We have 12 films with (010) faces that contain molybdenum and want one with a density of states near the Fermi level of 1.14 states/eV per atom, give or take 0.02 states/eV per atom. The density of states near the Fermi level is obtained from PBE calculations in Quantum ESPRESSO, for one candidate after another. For reference, the table below lists the mean nearest-neighbour distance of every candidate, taken from earlier calculations.

```
candidate       crystal structure                    film  mean nearest-neighbour distance (Å)
WMo(010)                     Cmmm                  13.5 Å                                 2.69
Ti3MoN2(010)                 Imm2                   4.2 Å                                 2.02
HfMo(010)                    Cmmm                   9.8 Å                                 2.76
Mo2C(010)                    Pbcn                  12.1 Å                                 2.08
W5Mo(010)                    Cmmm                   9.0 Å                                 2.69
W2MoSi5Ge(010)                 Cm                   9.2 Å                                 2.54
TaMo(010)                       –  9 Å, Ta at the surface                                 2.74
NbW2Mo(010)                  Imm2                   6.8 Å                                 2.72
MoSiGe(010)                P2_1/m                   6.8 Å                                 2.51
TaMo4(010)                   Fmmm                   9.1 Å                                 2.70
MoSi2C3(010)                 Imm2                  19.3 Å                                 1.88
HfMoP2(010)                  Imm2                   5.1 Å                                 2.45
```

We choose with a rule drawn from earlier results for films with (010) faces that contain molybdenum: a larger mean nearest-neighbour distance mostly means a higher density of states near the Fermi level.

The first candidate is WMo(010), with a density of states near the Fermi level of 0.68 states/eV per atom.

The result lies below the target. We therefore move to TaMo(010), with a larger mean nearest-neighbour distance of 2.74 Å, and obtain 0.83 states/eV per atom.

The value is below the target, so we turn to a crystal with a larger mean nearest-neighbour distance. For HfMo(010), at 2.76 Å, the result is 1.14 states/eV per atom.

So this crystal is the answer, matching 1.14 states/eV per atom closely enough.